## A wanted melting point for Mg2Sn (antifluorite), reached by changing the pressure

Goal: the pressure at which the melting point of Mg2Sn (antifluorite) reaches 1026.39 K, within 9.00 K. Calculations use r2SCAN in VASP 6.6.1. Melting points come from a machine-learned potential, with a correction to r2SCAN. The choice is limited to 0, 1.5, 3, 4.5 and 6 GPa. Runs at other settings are not possible.

The search starts at 6 GPa, which gives 956.29 K. An extreme setting was used for the first run. The value it gave was too low. The search can only move one way from there. 4.5 GPa came next. It gave 1020.99 K. This lies within the tolerance. The search ends.